It is to be found which of 11 crystals with the Heusler structure reaches an elastic constant C11 of 272 GPa to within 10 GPa. For this, PET-MAD-S 1.6 calculations in UPET 0.3.1 are run on one candidate at a time. Values of volume per atom from earlier calculations are given below for each candidate.

| candidate | volume per atom (Å³) |
|---|---|
| TiNbRu2 | 15.36 |
| TiAlRu2 | 13.87 |
| Hf2ZnPd | 17.79 |
| RuWGe2 | 14.34 |
| Hf2AlCu | 17.60 |
| Ba2AuP | 30.55 |
| LiIn2Ir | 16.97 |
| Ca2AuP | 22.54 |
| Li2AlAg | 15.32 |
| LiHg2Bi | 24.87 |
| Li2AlTl | 17.68 |

Among crystals with the Heusler structure, a larger volume per atom has mostly been found together with a lower elastic constant C11 in earlier results. The choice of the next candidate is guided by this.

A first calculation was made for Hf2AlCu, giving 176 GPa. The value is too low. The search moves to a smaller volume per atom. For TiAlRu2, with 13.87 Å³, the result is 329 GPa. From a straight line through the last two points, the target is expected at a volume per atom of about 15.26 Å³. The run was made for Li2AlAg, whose volume per atom of 15.32 Å³ is closest, giving 44 GPa. According to a straight line through the last two results, a volume per atom of about 14.16 Å³ is needed. The nearest remaining candidate, RuWGe2 (14.34 Å³), gave 275 GPa. This is the crystal that was looked for, and no further candidates are examined. In total, four runs were required.